**Searching crystals with the wurtzite structure for a crystal with a given minimum optical phonon frequency**

For 10 crystals with the wurtzite structure, the minimum optical phonon frequency is calculated with MACE-MPA-0 in MACE 0.3.16, candidate by candidate, until one reaches 144.91 cm⁻¹ within 4.00 cm⁻¹. Each candidate's mean atomic mass is available in advance and appears in the table below.

| candidate | mean atomic mass (u) |
|---|---|
| SiGe | 50.36 |
| MoN | 54.98 |
| SiSn | 73.40 |
| CdO | 64.20 |
| CdS | 72.23 |
| GeC | 42.32 |
| SiC | 20.05 |
| ZnTe | 96.49 |
| WN | 98.92 |
| MgTe | 75.95 |

In crystals with the wurtzite structure, the minimum optical phonon frequency is mostly lower when the mean atomic mass is higher, as earlier results show. The search uses this trend to pick candidates. The first run, for CdS, yields a minimum optical phonon frequency of 40.04 cm⁻¹. To raise the result, the search moves to a lower mean atomic mass, choosing SiC (20.05 u). Its result is 260.64 cm⁻¹. Drawing a straight line through the last two results places the target near a mean atomic mass of 47.42 u. Next is SiGe (50.36 u), which gives 91.37 cm⁻¹. The linear estimate from the last two results is a mean atomic mass of about 40.77 u. The closest remaining candidate is GeC, with 42.32 u. It gives 143.66 cm⁻¹. With this value inside the tolerance, the crystal is the one sought, and the workflow finishes after four runs.